# Searching crystals with the zinc-blende structure for a target bulk modulus

The aim is to find, among 11 crystals with the zinc-blende structure, one with a bulk modulus of 164.35 GPa (tolerance 7.00 GPa). Each candidate is calculated in turn with SevenNet-0 in SevenNet 0.13.0.

The table lists the mean nearest-neighbour distance of each candidate, taken from earlier calculations.

\begin{tabular}{lr}
\hline
candidate & mean nearest-neighbour distance (Å) \\
\hline
InBi & 2.97 \\
RbF & 2.73 \\
BN & 1.57 \\
InN & 2.19 \\
InSb & 2.87 \\
GeC & 1.99 \\
AlN & 1.91 \\
ZnS & 2.36 \\
InP & 2.58 \\
MgSe & 2.60 \\
InAs & 2.68 \\
\hline
\end{tabular}

For crystals with the zinc-blende structure, earlier results mostly pair a larger mean nearest-neighbour distance with a lower bulk modulus, and this guides the search.

First up is InSb: 37.79 GPa. Below the target, hence ZnS next, whose mean nearest-neighbour distance of 2.36 Å is smaller. Result: 71.47 GPa. Too low. Next is GeC, with the smaller mean nearest-neighbour distance of 1.99 Å, giving 166.25 GPa. That is within tolerance. This crystal is the one looked for, and the search ends.